Among 10 crystals that contain mercury, the search looks for one with a mean nearest-neighbour distance of 3.1719 Å, within 0.0300 Å. Each candidate is calculated separately with PBE in VASP 6.6.1. The table below gives the known mean atomic mass for every candidate.

| candidate | structure | mean atomic mass (u) |
|---|---|---|
| Hg2Bi | P6/mmm | 203.4 |
| AuHg | NiAs type | 198.8 |
| HgPbTe2 | P3m1 | 165.7 |
| Hg3Te2Se | P3m1 | 156.0 |
| Zn2HgO3 | P3m1 | 63.2 |
| Hg3Ru9B2C | P-3m1 | 103.0 |
| Mg2HgAsP | P3m1 | 71.0 |
| HgTe | P6_422 | 164.1 |
| Cs2HgPbF6 | P4/mmm | 78.8 |
| HgTe | zinc blende | 164.1 |

In crystals that contain mercury, the mean nearest-neighbour distance is mostly larger when the mean atomic mass is higher, as earlier results show. The search uses this trend to pick candidates.

The first run, for HgTe (P6_422), yields a mean nearest-neighbour distance of 2.9134 Å. The result is too low, so the next candidate has a higher mean atomic mass: Hg2Bi, with 203.4 u. It gives 3.1867 Å. The result is close enough to the target, and the search stops at this crystal.